Reaching a set mean nearest-neighbour distance in CdGeAs2 (Aem2) by varying the biaxial strain in the (100) plane

Goal: find the biaxial strain in the (100) plane at which CdGeAs2 (Aem2) has a mean nearest-neighbour distance of 2.499 Å (±0.001 Å). All runs used PBEsol in SIESTA. Runs are only available at -0.8, 0, +0.8 and +1.6 %.

Starting at 0 %: 2.489 Å. So far the result is too low. Because stretching a crystal usually moves its atoms apart, the setting moves to +1.6 %, which gives 2.499 Å. This is within the tolerance, and the search is done.